For SiSn3C2 (P3m1), I look for the biaxial strain in the (0001) plane at which the volume per atom comes to 19.22 Å³, within 0.09 Å³, using r2SCAN+rVV10 in VASP 6.6.1. Keep in mind that the setup allows -2.4, -1.2, 0, +1.2 and +2.4 % and nothing else.

At 0 %, the first run comes out at 18.76 Å³. At this point the result is too low, and stretching a crystal usually gives it more volume. That points to +2.4 %, and the run there gives 19.65 Å³.

From the last two runs, a linear estimate gives about +1.2 %. The nearest available setting is +1.2 %, and there I get 19.21 Å³. That result is close enough to 19.22 Å³, and the search ends after three runs.